Target: band gap of ZrPtS4 (single layer) at 0.705 eV ± 0.009 eV. Variable: strain along the line at right angles to a shortest lattice vector under uniaxial stress. Method PBE, program FLEUR. Input structures: relaxed with PBEsol. Runs are available only at -2, -1, 0, +1 and +2 %.

Run 1, at 0 %: 0.797 eV. To see which way to go from a value that is too high, run at −1 %. It gives 0.751 eV. A line through the last two results gives about −2.0 %. Nearest setting is −2 %, result 0.703 eV. This is within the tolerance around the target of 0.705 eV, so the search ends here after three runs.